To find which of 10 crystals that contain aluminium reaches a maximum zone-centre phonon frequency without LO shift of 367.4 cm⁻¹ within 10.0 cm⁻¹, we ran r2SCAN calculations in VASP, one candidate at a time. The mean atomic mass was already known for every candidate and is listed below.

```
candidate              mean atomic mass (u)
AlAu2 (I4/mmm)                       140.31
AlCuCl4 (P-42c)                       38.72
Al4AsP3 (Pmm2)                        34.47
AlGaSbAs (P3m1)                       73.35
AlRh2 (I4/mmm)                        77.60
Sc2AlN3 (Immm)                        26.49
Al3AsP2 (Imm2)                        36.30
Ti2AlGa (Cmmm)                        48.11
HfAlPd (half-Heusler)                103.96
Al2GaAs2P (I-4m2)                     50.75
```

For crystals that contain aluminium, earlier results indicated that the maximum zone-centre phonon frequency without LO shift is mostly lower where the mean atomic mass is higher. The choice was guided by this. A first calculation for Al4AsP3 gave 441.2 cm⁻¹. The value was above the target. We moved to a higher mean atomic mass and took Al2GaAs2P (50.75 u), which gave 422.7 cm⁻¹. Joining the last two results by a straight line gave a mean atomic mass of about 99.41 u. We took HfAlPd, the nearest remaining candidate at 103.96 u, and got 242.1 cm⁻¹. Following a straight line through the last two points, we aimed for a mean atomic mass of about 67.04 u. The nearest remaining crystal, AlGaSbAs at 73.35 u, gave 324.6 cm⁻¹. The search was closed after four runs without finding a suitable crystal. To reach 367.4 cm⁻¹, the mean atomic mass would have had to lie between 50.75 u and 73.35 u, going by the rule and the results obtained. The untried candidates all fell outside this range. The closest value recorded was 324.6 cm⁻¹, for AlGaSbAs.